Computational screening of crystals that contain tungsten by c-axis product of resistivity and mean free path

The aim is a c-axis product of resistivity and mean free path of 6.598 ×10⁻¹⁶ Ω m² (within 1.000 ×10⁻¹⁶ Ω m²) among 11 crystals that contain tungsten. PBE calculations in VASP 6.6.1 treat one candidate at a time. As a starting point, the table below gives the Fermi velocity of each candidate from earlier calculations.

| candidate | mean Fermi velocity (×10⁵ m/s) |
|---|---|
| AlWN2 (P3m1) | 2.37 |
| ZrWGe2 (P-6m2) | 3.64 |
| TiPtRuW (P4mm) | 3.25 |
| WMo2 (I4/mmm) | 6.95 |
| AlNiCuW (P4mm) | 4.35 |
| ZrWN (P3m1) | 6.07 |
| HfWCN (P3m1) | 3.55 |
| CrWN2 (P3m1) | 2.69 |
| ZrWSi2 (P-6m2) | 3.95 |
| TiWC (P3m1) | 2.19 |
| TaW (P4/nmm) | 6.76 |

Guided by earlier results for crystals that contain tungsten, in which a higher Fermi velocity mostly accompanies a smaller c-axis product of resistivity and mean free path, the search picks candidates accordingly. First in line is ZrWN, with a c-axis product of resistivity and mean free path of 12.781 ×10⁻¹⁶ Ω m². Since the value is too high, TaW is tried next, having a higher Fermi velocity of 6.76 ×10⁵ m/s. It yields 7.774 ×10⁻¹⁶ Ω m². A straight line through the last two results puts the target at a Fermi velocity of about 6.92 ×10⁵ m/s. Closest among those left is WMo2 (6.95 ×10⁵ m/s), which gives 6.665 ×10⁻¹⁶ Ω m². This crystal is the one sought, and the search ends after three runs.